To find the biaxial strain in the (0001) plane at which SiGePbC (P3m1) attains a mean nearest-neighbour distance of 2.2058 Å, within 0.0020 Å, we performed a series of PBEsol calculations with VASP 6.6.1. Since runs are possible only at -3.6, -2.4, -1.2 and 0 %, the answer is restricted to these values.

An initial calculation at −2.4 % yields 2.1963 Å.

It is known that stretching a crystal usually moves its atoms apart. As the current result was too low, this pointed to 0 % as the next setting, and the run there gave 2.2168 Å.

Drawing a straight line through the last two points suggests that the target is reached at roughly −1.3 %. At the nearest available setting, −1.2 %, the calculation yields 2.2065 Å.

The result is thus within the tolerance, and the search concluded after three runs in total.

A complete record of the runs discussed above is given in the table that follows, in the order of their execution.

\begin{tabular}{lr}
\hline
strain (\%) & mean nearest-neighbour distance (Å) \\
\hline
-2.4 & 2.1963 \\
0 & 2.2168 \\
-1.2 & 2.2065 \\
\hline
\end{tabular}